I searched for the biaxial strain in the (0001) plane that gives ZnTe (wurtzite) a minimum direct gap of 1.74 eV, accepting a deviation of 0.01 eV. All runs used HSE06 with PySCF 2.15.1. These values refer to structures relaxed beforehand with PBE. Runs are possible at 0, +0.8, +1.6 and +2.4 % and at no other settings.

At 0 %, the calculation gives 1.77 eV. With the first run at the end of the available range giving a value that is too high, all remaining settings lie on one side of it. Of these, +1.6 % is tried next and gives 1.70 eV.

Linearly, the target would be reached at about +0.69 %. The nearest setting available is +0.8 %, and it yields 1.74 eV. This agrees with 1.74 eV within the tolerance, so no further runs are needed.